I wanted the share of S replaced by Te at which Mg2ZnHgS4 (I-42m) has a volume per atom of 28.931 Å³, to within 0.500 Å³. To find it, I ran r2SCAN in the unnamed plane-wave code. Runs are possible at 0, 25, 50, 75 and 100 % and at no other settings.

First run: 50 %, result 27.398 Å³. The value is below the target. To see which direction raises it, I ran 0 % next and got 22.578 Å³.

A straight line through the last two runs reaches the target at about 66 %. The nearest setting available is 75 %, which gives 29.947 Å³. Result of the search: no setting fits. 28.931 Å³ falls between the results for the neighbouring settings 50 % and 75 %, outside the tolerance of both. Closest is 75 % (29.947 Å³). A straight line through the two results crosses the target at about 65 %.